To find the biaxial strain in the (0001) plane that gives Ti (hcp) a density of 4.462 g/cm³ within 0.010 g/cm³, I ran a series of PET-MAD-S 1.6 calculations with UPET 0.3.1. I could run the calculations only at the following settings: -1.6, -0.8, 0, +0.8 and +1.6 %.

The starting point was -0.8 %, where the value came out as 4.608 g/cm³.

It is known that stretching a crystal usually lowers its density. Because the current value was too high, this pointed to 0 % as the next setting, and the run there gave 4.556 g/cm³.

A linear estimate from the last two results puts the target near +1.45 %. I used the closest available setting, +1.6 %, which gave 4.458 g/cm³.

This falls within the tolerance, and the search was complete.

The complete sequence of runs is given below.

```
strain (%),density (g/cm³)
-0.8,4.608
0,4.556
1.6,4.458
```